I look among 8 crystals of space group R3 for one with a band gap of 3.4 eV, to within 0.2 eV. Each candidate is calculated in turn with G0W0@r2SCAN in VASP. I did not relax the structures with the method used for these numbers. They were relaxed with r2SCAN first. For all candidates the mean atomic mass is known beforehand, as listed here:

| candidate | mean atomic mass (u) |
|---|---|
| TaNbAg2O6 | 59 |
| In6BSb7 | 111 |
| TaNbH2O6 | 37 |
| Li2TaNbO6 | 38 |
| AlIn6Sb7 | 112 |
| Na2TaNbO6 | 42 |
| GaIn6As7 | 92 |
| GaIn6P7 | 70 |

Among crystals of space group R3, a higher mean atomic mass has mostly gone with a smaller band gap in earlier results, so I let the mean atomic mass guide my choice.

First candidate: Na2TaNbO6. Its band gap comes out as 4.4 eV.

Since the value is too high, I pick TaNbAg2O6, whose mean atomic mass is higher at 59 u. Result: 3.4 eV.

This is the crystal sought. Search finished after two runs.